**Locating a crystal with a chosen band gap among crystals that contain germanium**

Which of 9 crystals that contain germanium has a band gap of 7.870 eV, within 0.100 eV? We answer this by calculating one candidate at a time with G0W0@PBE in VASP. The calculations used structures that had first been relaxed with r2SCAN. We already know the mean atomic mass of all candidates, as listed here.

| candidate | structure | mean atomic mass (u) |
|---|---|---|
| SiGe | Pmna | 50.4 |
| HfTiGe2O8 | C2/m | 41.6 |
| CsGeI3 | R3m | 117.2 |
| KGeI3 | R3m | 98.5 |
| SiGeO4 | F-43m | 27.5 |
| ZnGe2SnO7 | C2 | 40.1 |
| Si4Ge5Sn | I-4 | 59.4 |
| Ca2Ge | antifluorite | 50.9 |
| Zn2GeSnO6 | R3 | 41.8 |

Among crystals that contain germanium, a higher mean atomic mass mostly goes with a smaller band gap, as earlier results show. We use this to choose which candidate to calculate. The first calculation, for ZnGe2SnO7, gives 4.212 eV. Too low. The next candidate should have a lower mean atomic mass, so we take SiGeO4, whose mean atomic mass is 27.5 u. Result: 7.839 eV. The search ends with SiGeO4, whose value of 7.839 eV meets the target of 7.870 eV, after two runs.